### Tuning the density of CaCdF4 (P4/mmm) by means of the biaxial strain in the (100) plane

For CaCdF4 (P4/mmm), we look for the biaxial strain in the (100) plane giving a density of 4.606 g/cm³, accepting results within 0.007 g/cm³. The calculations use PBE in GPAW. No intermediate settings are available, as runs are limited to -1.6, -0.8, 0, +0.8 and +1.6 %.

The search begins with a run at +1.6 %. The result is 4.502 g/cm³. At this point the result is too low. It is known that stretching a crystal usually lowers its density, so the search moves to +0.8 %, obtaining 4.538 g/cm³.

A linear estimate from the last two results puts the target at roughly -0.71 %, so the next run is at -0.8 %. It gives 4.609 g/cm³. As this falls within the tolerance, the search is complete after three runs.